# Candidates for a given work function among films with (10-10) faces that contain oxygen

The question addressed is which of 14 films with (10-10) faces that contain oxygen has a work function of 3.470 eV, within 0.100 eV. The work function is calculated one candidate at a time with r2SCAN in the unnamed code.

Values of mean nearest-neighbour distance from earlier calculations are given below for each candidate.

| candidate | crystal structure | film | mean nearest-neighbour distance (Å) |
|---|---|---|---|
| Y2CO(10-10) | R-3m | 6.0 Å | 2.231 |
| Ti3S2O(10-10) | – | 8 Å, O at the surface | 2.291 |
| Ta2NbO6(10-10) | P-3m1 | 9.4 Å | 1.984 |
| Mg2CdO3(10-10) | P-3m1 | 8.1 Å | 1.992 |
| NaCr2Ag3O4(10-10) | – | 10 Å, Na at the surface | 2.035 |
| ZrO(10-10) | P-62m | 7.6 Å | 2.184 |
| CrAg2O2(10-10) | – | 10 Å, Ag at the surface | 2.039 |
| GaCuO2(10-10) | R-3m | 4.3 Å | 1.831 |
| Ti2O(10-10) | CdI2 type | 7.7 Å | 2.061 |
| AlAgO2(10-10) | R-3m | 5.0 Å | 1.836 |
| Mn2ZnO6(10-10) | P-31m | 12.4 Å | 1.770 |
| Cr2CuAg3O4(10-10) | – | 10 Å, Cu at the surface | 2.013 |
| CoPdO2(10-10) | R-3m | 5.8 Å | 1.858 |
| Ti6NO(10-10) | P-31c | 8.9 Å | 2.041 |

Earlier results for films with (10-10) faces that contain oxygen show that those with a larger mean nearest-neighbour distance mostly have a smaller work function. This trend is used to guide the choice of candidates.

A first calculation was made for AlAgO2(10-10), giving 4.947 eV. Since the result was too high, Cr2CuAg3O4(10-10) was chosen next for its larger mean nearest-neighbour distance of 2.013 Å. A value of 4.610 eV was obtained. The last result lies above the target, which points to a crystal with a larger mean nearest-neighbour distance. ZrO(10-10), at 2.184 Å, produces 3.538 eV. This crystal is therefore taken to be the one sought, and the search is concluded after three runs.